## Screening crystals of space group P3m1 that contain sulfur for a given band gap

The question is which of 9 crystals of space group P3m1 that contain sulfur reaches a band gap of 1.25 eV, with a tolerance of 0.10 eV. PBEsol calculations in Elk test one candidate at a time. Geometries come from a prior relaxation with PBE. Each candidate comes with a known mean atomic mass:

```
candidate   mean atomic mass (u)
MgCdSeS                       62
Cd4SeS3                       78
Cd2SeS                        84
CdHgTeS                      118
Ga2CS                         46
Mg3Se2S                       44
Mg2SeS                        40
Zn3CdSe2S2                    66
CdHgSeS                      106
```

For crystals of space group P3m1 that contain sulfur, earlier results show that the band gap is mostly smaller when the mean atomic mass is higher, so the next candidate is chosen with that in mind.

First up is Cd2SeS, with a result of 0.57 eV.

Too low, so the search moves to a lower mean atomic mass. Zn3CdSe2S2, at 66 u, gives 0.60 eV.

The result is too low. Next is Mg3Se2S, whose mean atomic mass is lower at 44 u, and it gives 2.45 eV.

Linear estimate from the last two results: a mean atomic mass of about 58 u. The closest remaining candidate is MgCdSeS, at 62 u, giving 1.50 eV.

After four runs, the search ends without a match. The results and the search rule point to a mean atomic mass between 62 u and 66 u, and none of the remaining untried candidates lies in that range. The closest was MgCdSeS, with 1.50 eV.